We look for the share of Si replaced by Sn at which Si (diamond) has a Young's modulus of 103.96 GPa. A result within 4.00 GPa of this counts as a match. All runs use PET-OMAD-S in UPET. The settings available to us are limited to 0, 12.5, 62.5, 75 and 100 %, so the search has to stay within these values.

To start, we run the calculation at 0 %. It gives 127.63 GPa. With 62.5 %, the next run gives 62.10 GPa. We chose this setting because the first run, made at one end of the range, gave a value that was too high, which leaves only the settings on one side. A straight line through the last two runs reaches the target at about 23 %. The nearest setting available is 12.5 %, and it gives 105.65 GPa. Because this is within the tolerance, the search is finished after three runs.